This entry tracks a search for the biaxial strain in the (010) plane that brings the density of Zn3Pt3Sn2 (Pmm2) to 12.34 g/cm³, within 0.02 g/cm³, using PBEsol calculations in VASP 6.6.1. Bear in mind that we can only look at -2, -1, 0, +1 and +2 %, since those are the settings for which runs can be done here.

Starting from 0 %, the first result is 12.53 g/cm³.
The value so far is too high. Since stretching a crystal usually lowers its density, the next setting to try is +1 %, which gives 12.43 g/cm³.
From the last two runs, a linear estimate places the target at about +1.9 %. At +2 %, the closest available setting, the result is 12.33 g/cm³.
The search is finished: the result lies within the tolerance, reached in three runs.